Sought is a crystal among 10 crystals of space group Cm that contain tellurium whose minimum direct gap is 0.64 eV (within 0.04 eV). Candidates are calculated one after the other with HSE06@PBE, using GPAW. The calculations were done on structures that had previously been relaxed with r2SCAN+D3(BJ).

The table below gives the known mean atomic mass of every candidate.

```
candidate,mean atomic mass (u)
Ga2In4TeSe5,93.4
Bi3SbTe6,151.4
Sb4Te4SeS,110.8
Ga6Te2Se3S,78.5
Ga8Te2Se3S3,71.6
In3TeSeS,97.2
In4TeSe2S,97.1
In8Te2Se3S3,94.2
Al8Te2Se3S3,50.3
Ga6TeSe5,78.4
```

Among crystals of space group Cm that contain tellurium, a higher mean atomic mass has mostly been found together with a smaller minimum direct gap in earlier results. The choice of the next candidate was guided by this. The search is started with Ga8Te2Se3S3. Its minimum direct gap is found to be 1.60 eV. The result is above the target. Bi3SbTe6, whose mean atomic mass is higher (151.4 u), is calculated next, and 0.67 eV is obtained. Since the result lies within the tolerance of the target, the search among the crystals is ended here, after two runs.